So for CoNi2Si6 (P-3m1), we're looking for the biaxial strain in the (0001) plane where the mean nearest-neighbour distance comes out at 2.298 Å, within 0.001 Å. The runs are PET-MAD-S 1.6, done in UPET. We can't pick any setting we like. We can run at -1.5, -0.75, 0, +0.75 and +1.5 %, and only there.

First run: 0 %. Result: 2.291 Å.

So far the value is too low. We know that stretching a crystal usually moves its atoms apart. So the next setting is +0.75 %. It gives 2.298 Å. This one is within the tolerance. So we are finished. It took two runs.